Adjustment of pressure to reach the required lattice parameter c of SiS2 (P2_1/c)

The objective was a lattice parameter c of 5.77 Å (tolerance 0.01 Å) for SiS2 (P2_1/c), adjusted through the pressure. Runs were done in VASP 6.6.1 with HSE06+D3. The calculations could be set up at 0, 2, 4 and 8 GPa and at no other settings.

The search started at 0 GPa, which gave 5.86 Å. It was known that pressure usually shortens the lattice parameters. As the current value was too high, the search moved to 2 GPa, which gave 5.77 Å. The result met the target of 5.77 Å within the tolerance, so no further runs were made.